## Finding the biaxial strain in the (001) plane that gives AlCuTe2 (I-42d) a chosen volume per atom

We seek the biaxial strain in the (001) plane at which AlCuTe2 (I-42d) has a volume per atom of 27.012 Å³, to within 0.070 Å³, and we use r2SCAN in VASP to find it. The calculations cover only the settings -3, -1.5, 0, +1.5 and +3 %.

The search opens with a run at 0 %. It yields 27.382 Å³.
So far the value is too high. Given that stretching a crystal usually gives it more volume, the search turns to -1.5 %, where the calculation yields 27.018 Å³.
At -1.5 % the result, 27.018 Å³, matches 27.012 Å³ within the tolerance. This ends the search.